Out of 12 films that contain manganese, one is sought whose surface energy equals 0.5 J/m² within 0.1 J/m². The surface energy is computed candidate by candidate with PET-OMat-S in UPET.

Previous calculations have determined the mean nearest-neighbour distance of all candidates. The table gives these results.

| candidate | crystal structure | film | mean nearest-neighbour distance (Å) |
|---|---|---|---|
| Mn2Al5(100) | P4/mbm | 13.2 Å | 2.590 |
| Mn2NiAu(110) | P4/mmm | 4.2 Å | 2.523 |
| MnFe2Ni3(110) | Pmmm | 6.1 Å | 2.469 |
| MnAl2ReSn2(001) | P-4m2 | 18.3 Å | 2.667 |
| MnWSi2(010) | Amm2 | 6.0 Å | 2.403 |
| MnFeSe2(11-20) | P-3m1 | 3.8 Å | 2.438 |
| MnFeNiPd(100) | Ama2 | 8.6 Å | 2.481 |
| NbMn2Al(110) | Heusler | 6.4 Å | 2.566 |
| LaMnRuSi2(100) | I-4m2 | 6.1 Å | 2.542 |
| Mn2AgPdAs2(001) | P-4m2 | 6.5 Å | 2.772 |
| Mn4Cu(10-11) | R-3m | 8.5 Å | 2.373 |
| MnIrSi(010) | Pnma | 5.8 Å | 2.437 |

In films that contain manganese, the surface energy and the mean nearest-neighbour distance have mostly varied in opposite directions in earlier results. The search relies on this tendency when choosing candidates.

First, Mn4Cu(10-11) is examined. Its surface energy is 2.4 J/m². The target lies below this value. The next crystal should have a larger mean nearest-neighbour distance, and MnAl2ReSn2(001), at 2.667 Å, is chosen. Its result is 0.7 J/m². Since the result is too high, a candidate with a larger mean nearest-neighbour distance is chosen. Mn2AgPdAs2(001) has a mean nearest-neighbour distance of 2.772 Å and gives 0.5 J/m². It meets the target of 0.5 J/m² within the tolerance. The search ends after three runs.